For YPtSb (half-Heusler), find the pressure that gives a lattice parameter a of 6.566 Å, within 0.002 Å. Method PBEsol, program CP2K. Settings other than 0, 0.5, 1, 1.5 and 2 GPa cannot be run.

Beginning at 1 GPa: 6.551 Å. Pressure usually shortens the lattice parameters. With the value too low, this points to 0.5 GPa, which gives 6.560 Å.

The last two points, joined by a straight line, give about 0.17 GPa. Closest available is 0 GPa, giving 6.570 Å. No match. The target of 6.566 Å sits between the results for the adjacent settings 0 GPa and 0.5 GPa, both outside tolerance. 0 GPa is closest with 6.570 Å. A straight line between the two results meets the target at roughly 0.20 GPa.